The volume per atom of TiWCN (P-3m1) as a function of the biaxial strain in the (0001) plane

This part of the report searches for the biaxial strain in the (0001) plane that gives TiWCN (P-3m1) a volume per atom of 10.211 Å³, within 0.020 Å³, based on calculations with PBEsol in VASP. Only the settings -1.5, -0.75, 0, +0.75 and +1.5 % were available for the runs.

At 0 %, the first calculation gives 10.113 Å³.

It is known that stretching a crystal usually gives it more volume. As the current value was too low, this pointed towards +0.75 %, and that run returned 10.210 Å³. This is close enough to the target of 10.211 Å³, so the search ended after two runs.